# Searching among crystals of space group P-62m for a set value of density

This search covers 9 crystals of space group P-62m. The target is a density of 11.142 g/cm³, within 0.100 g/cm³. optB88-vdW calculations in VASP 6.6.1 are run for one candidate at a time.

The known mean atomic mass of each candidate is given in the following table.

| candidate | mean atomic mass (u) |
|---|---|
| Pt2Ge | 154 |
| InAg5 | 109 |
| TiGaNi | 59 |
| InPd5 | 108 |
| Cu2Ge | 67 |
| InCu5 | 72 |
| ZrGaNi | 73 |
| HfGaNi | 102 |
| Ni2Ge | 63 |

Among crystals of space group P-62m, a higher mean atomic mass mostly goes with a higher density. The search uses this rule to choose the next candidate.

1. The search begins with Pt2Ge, which gives a density of 15.931 g/cm³.
2. This is too high. A crystal with a lower mean atomic mass is next: InPd5, with 108 u. It gives 11.192 g/cm³.

This crystal fulfils the target of 11.142 g/cm³. The search is complete.